Dependence of the density of TaC (rock salt) on share of Ta replaced by Ti

Problem: find the share of Ta replaced by Ti at which the density of TaC (rock salt) reaches 8.610 g/cm³ within 0.500 g/cm³. The density is calculated with PBEsol in VASP 6.6.1. Runs can be performed at 0, 33.3, 66.7 and 100 %, and at no other setting.

A first calculation at 100 % returns 5.021 g/cm³. An extreme setting was used first and gave a value below the target. The search is thus confined to the settings on the opposite side, of which 33.3 % is taken next. It yields 11.596 g/cm³. The linear estimate based on the last two runs is 64 %. At 66.7 %, the nearest setting available, the result is 8.413 g/cm³. The result lies within the tolerance, so the search ends here.